# Identification of a crystal with a target band gap among crystals that contain hydrogen

Which of 15 crystals that contain hydrogen has a band gap of 1.50 eV, within 0.10 eV, was determined by calculating the band gap of the candidates one by one with WC in FLEUR. All calculations were performed on geometries previously relaxed with PBEsol. The following table gives the known mean atomic mass for each candidate.

| candidate | mean atomic mass (u) |
|---|---|
| AsTe3H (R-3) | 92 |
| Cu2PdH2 (I4/mmm) | 47 |
| SbTe3H (R-3) | 101 |
| BaLiH3 (cubic perovskite) | 29 |
| SrGaGeH (P3m1) | 58 |
| SrMgFeH6 (F-43m) | 19 |
| MgH2 (rutile) | 9 |
| ZrCuH6 (R-3m) | 20 |
| MgZrH6 (R-3m) | 15 |
| Rb2PtH4 (I4/mmm) | 53 |
| K2PdH4 (I4/mmm) | 27 |
| LuH2 (fluorite) | 59 |
| LiAlH4 (P-43m) | 6 |
| Rb2CaH4 (I4/mmm) | 31 |
| ErH2 (fluorite) | 56 |

Earlier results for crystals that contain hydrogen show that those with a higher mean atomic mass mostly have a smaller band gap. This trend was used to guide the choice of candidates. The first candidate was Cu2PdH2, for which a band gap of 0.00 eV was obtained. The value being below the target, the next candidate was SrMgFeH6, which has a lower mean atomic mass (19 u). It gave 1.47 eV. Since this result lies within the tolerance, the search was concluded with this crystal.